# Volume per atom of ZnTe (wurtzite) and the pressure required for a given value

This entry determines, by calculations with PBEsol in VASP, the pressure that brings the volume per atom of ZnTe (wurtzite) to 27.0 Å³ within 0.1 Å³. The available runs are limited to the settings 0, 2, 4 and 6 GPa.

The first calculation, at 0 GPa, yields 28.0 Å³. The search has so far produced a value that is too high. Because pressure lowers the volume per atom, it proceeds to 2 GPa, where the result is 26.9 Å³. The result meets the target within the tolerance, and the search stops here, after two runs.